Among 11 single layers, we look for an effective electron mass of 0.08 mₑ within 0.02 mₑ, computing each candidate with LDA in CP2K. A relaxation with r2SCAN+D3(BJ) precedes these calculations and fixes the structures. Earlier calculations give the band gap for every candidate, as the following table shows.

\begin{tabular}{lr}
\hline
candidate & band gap (eV) \\
\hline
Ga4Se3S & 1.918 \\
GaTe & 1.431 \\
BiSb5Te9 & 0.671 \\
Mo2TeS3 & 1.453 \\
GeBiTe3 & 0.996 \\
GeP & 1.617 \\
Bi2Te3 & 0.884 \\
Ga2TeSe & 1.175 \\
ScSiSe3 & 1.225 \\
GaSe & 1.894 \\
PbI2 & 2.389 \\
\hline
\end{tabular}

Among single layers, a larger band gap mostly goes with a larger effective electron mass, according to earlier results. We use this to pick the next candidate.

We start with PbI2. The calculation gives 0.25 mₑ.

Since the result is too high, we go to a smaller band gap: Ga4Se3S, at 1.918 eV, gives 0.18 mₑ.

Drawing a straight line through the last two results, we expect the target at a band gap of about 1.245 eV. The nearest candidate left is ScSiSe3 (1.225 eV), which yields 0.66 mₑ.

The rule of thumb fails for ScSiSe3, so more than the band gap matters here. We go on with the search. To lower the result, we pick BiSb5Te9, whose band gap is smaller at 0.671 eV. The calculation gives 0.09 mₑ.

This crystal is the one the search looks for, and the search ends after four runs.